We want to know at which pressure the density of NaScHf2O6 (Pmm2) comes to 6.363 g/cm³, give or take 0.010 g/cm³. The calculations were done with PBEsol in GPAW. I should say that runs are possible at 0, 1.5, 3 and 4.5 GPa and at nothing in between.

The first setting tried was 1.5 GPa, and it gave 6.434 g/cm³. The value so far is too high. Since pressure raises the density, the next setting belongs on the side that corrects this, so I tried 0 GPa, which gives 6.365 g/cm³. This result is close enough to 6.363 g/cm³, so no further runs are needed. The search took two runs in total.